We seek the strain along [0001] under uniaxial stress for which the minimum optical phonon frequency of Ca2NCl (R-3m) equals 140.58 cm⁻¹ within 0.80 cm⁻¹. The calculations are done with PBEsol using the unnamed code. Only the settings -3, -2, -1 and 0 % were available for the runs.

We begin at 0 %. The result is 129.96 cm⁻¹. Since the first setting lies at one end of the range, a result that is too low leaves only one side open. The search moves to -1 %. This run gives 135.37 cm⁻¹.

By a linear estimate, the target lies at roughly -2.0 %. The run is made at -2 %, the nearest available setting. It returns 140.83 cm⁻¹. The tolerance is met, and the search stops after three runs.